**Finding the strain along [11-20] under uniaxial stress that sets the density of Nb4VC2N3 (P-6m2)**

For Nb4VC2N3 (P-6m2), the strain along [11-20] under uniaxial stress is adjusted until the density comes to 7.788 g/cm³, within 0.005 g/cm³. The density is calculated with PBEsol in Quantum ESPRESSO. Runs are available only at -2.25, -1.5, -0.75 and 0 %.

At −2.25 %, the first run gives 7.850 g/cm³.

The last result was too high. The next setting was chosen on the side indicated by a known effect. That effect is that stretching a crystal usually lowers its density. With −1.5 %, the value is 7.819 g/cm³.

A linear estimate from the last two runs puts the target near −0.75 %. The closest setting is −0.75 %, which gives 7.788 g/cm³.

This value lies close enough to the target of 7.788 g/cm³. The search is complete.